**Which of the films that contain germanium has the wanted ionisation energy?**

Which of 12 films that contain germanium has an ionisation energy of 8.02 eV, within 0.10 eV? The ionisation energy is calculated with PBEsol in the unnamed plane-wave code, one candidate at a time. From earlier calculations, the band gap is already known for each candidate:

| candidate | crystal structure | film | band gap (eV) |
|---|---|---|---|
| Si3Ge2SnC2(11-20) | P3m1 | 7.2 Å | 0.3 |
| Ge3TeSeS(11-20) | P3m1 | 4.0 Å | 1.0 |
| SiGe2C(11-20) | P3m1 | 7.0 Å | 0.2 |
| Hg5Ge3Sn2S5(11-20) | – | 9 Å, Sn at the surface | 0.6 |
| In2Ge2O7(110) | C2/m | 15.7 Å | 1.7 |
| SiGeO4(110) | C222_1 | 10.0 Å | 3.8 |
| SiGe(0001) | R-3m | 6.4 Å, H-capped | 1.4 |
| SiGe2Sn(100) | Pmn2_1 | 8.2 Å, H-capped | 1.1 |
| GeSn4Te5(100) | I4 | 4.9 Å | 0.2 |
| CdGeAs2(110) | I-42d | 12.6 Å | 0.6 |
| Sc2GeTe3Se(010) | Imm2 | 5.8 Å | 0.4 |
| GeSn3C2(11-20) | P3m1 | 7.5 Å | 0.3 |

Earlier results for films that contain germanium show that those with a larger band gap mostly have a higher ionisation energy, and this guides the choice.

As a first candidate, CdGeAs2(110) gives 4.99 eV. With the value below the target, SiGeO4(110) is chosen for its larger band gap of 3.8 eV. It yields 8.08 eV. This crystal matches the target of 8.02 eV within the tolerance, so it is the one we were looking for.